## Control of basal-plane Drude plasma energy in TiAl (P4/mmm) by biaxial strain in the (001) plane

At which biaxial strain in the (001) plane does the basal-plane Drude plasma energy of TiAl (P4/mmm) come to 4.998 eV, within 0.010 eV? This question is addressed by PBEsol calculations performed with the unnamed plane-wave code. No settings other than -3, -1.5, 0, +1.5 and +3 % were included in the calculations.

A first run is performed at 0 % and gives 5.090 eV. With the result too high and only one point available, the trend cannot be inferred, so we also calculate at +3 %, obtaining 4.961 eV.

A linear estimate from the two latest runs gives approximately +2.1 %. Running at the nearest available setting, +1.5 %, yields 4.998 eV. The result agrees with 4.998 eV to within the tolerance, so the search ends here, after three runs in total.